Which of 10 elemental crystals has a transverse speed of sound of 2.73 km/s, within 0.04 km/s? The transverse speed of sound is calculated for one candidate at a time with PET-OMAD-S in UPET. Earlier calculations provide the mean nearest-neighbour distance for every candidate, as given in the following table.

```
candidate  structure  mean nearest-neighbour distance (Å)
Re               fcc                               2.7438
Ba               hcp                               4.3518
Ge             Pm-3m                               2.6618
Zr               hcp                               3.1484
Sn           diamond                               2.8272
Ag               fcc                               2.8635
Tc               fcc                               2.7104
As             Pm-3m                               2.6941
Ge           diamond                               2.4559
Be               hcp                               2.2018
```

In earlier results for elemental crystals, the mean nearest-neighbour distance and the transverse speed of sound mostly move in opposite directions, so that a larger mean nearest-neighbour distance tends to accompany a lower transverse speed of sound. This informs the choice of candidate.

The first result, for Zr, is 2.06 km/s.

The value lies below the target. Moving to a smaller mean nearest-neighbour distance, the next choice is Sn (mean nearest-neighbour distance: 2.8272 Å), with the result 1.80 km/s.

Sn does not follow the expected trend: its result lies further from the target. This shows that mean nearest-neighbour distance is not all that counts. The search continues. Being too low, the last result points to a smaller mean nearest-neighbour distance. Ge (Pm-3m), with 2.6618 Å, is calculated next and gives 2.03 km/s.

The result is too low, so a crystal with a smaller mean nearest-neighbour distance is taken next: Ge (diamond), with a mean nearest-neighbour distance of 2.4559 Å. It gives 2.73 km/s.

This crystal therefore meets the requirement, and the search concludes after four runs.